# Effect of pressure on the lattice parameter b of W3Si5Ge (Fmm2)

Calculations with r2SCAN, performed in VASP 6.6.1, are used to determine the pressure at which W3Si5Ge (Fmm2) attains a lattice parameter b of 13.6750 Å, within 0.0200 Å. No settings other than 0, 4, 8, 12 and 16 GPa are accessible to calculation.

A first calculation at 0 GPa gives a value of 13.7163 Å.

At this stage the result was too high. It is known that pressure usually shortens the lattice parameters. Accordingly, the search moved to 8 GPa, where the calculated value was 13.5550 Å.

The results at 0 GPa and 8 GPa bracket the target. The intermediate setting 4 GPa gives 13.6326 Å.

For 0 GPa the result was 13.7163 Å, the closest obtained to the target of 13.6750 Å. It nevertheless lies outside the tolerance, as does the result for the other neighbouring setting, and no setting between 0 GPa and 4 GPa is available. Linear interpolation between them gives about 2.0 GPa.